# Crystals that contain gallium and the search for a wanted band gap

Using LDA in the unnamed code, we calculate the band gap of 16 crystals that contain gallium one after the other until one reaches 2.43 eV within 0.10 eV. The following table gives, for every candidate, the mean nearest-neighbour distance known from earlier calculations.

| candidate | mean nearest-neighbour distance (Å) |
|---|---|
| Sc3GaO6 (R3) | 1.9871 |
| AlGa2InSb3As (Cm) | 2.5557 |
| GaAlSb2 (P-4m2) | 2.6291 |
| GaAgTeO (R3m) | 2.4981 |
| GaAgO2 (P6_3/mmc) | 1.9938 |
| Lu3GaInN5 (R3m) | 2.2698 |
| LiGa2As2 (Cmmm) | 2.6021 |
| Y2Ga8Co (P4/mmm) | 2.6866 |
| Sc6GaInN8 (Immm) | 2.1867 |
| GaAg3 (Cu3Au type) | 2.8161 |
| LiGaO2 (P6_3/mmc) | 1.8010 |
| GaBi (R-3m) | 3.1581 |
| Ga3AlN4 (Amm2) | 1.8873 |
| Sc3GaN4 (Cmmm) | 2.1622 |
| GaP (zinc blende) | 2.3345 |
| GaFe2BiO6 (R3) | 1.9437 |

The choice of the next candidate follows a trend seen in earlier results for crystals that contain gallium: a larger mean nearest-neighbour distance mostly comes with a smaller band gap.

We begin with Sc6GaInN8, which gives 0.49 eV.

The value lies below the target. We therefore choose LiGaO2, with a smaller mean nearest-neighbour distance of 1.8010 Å, and obtain 2.91 eV.

From a linear estimate through the last two points, the target requires a mean nearest-neighbour distance near 1.8775 Å. The nearest remaining candidate is Ga3AlN4, at 1.8873 Å, which gives 2.45 eV.

The crystal therefore satisfies the condition, and the search stops here.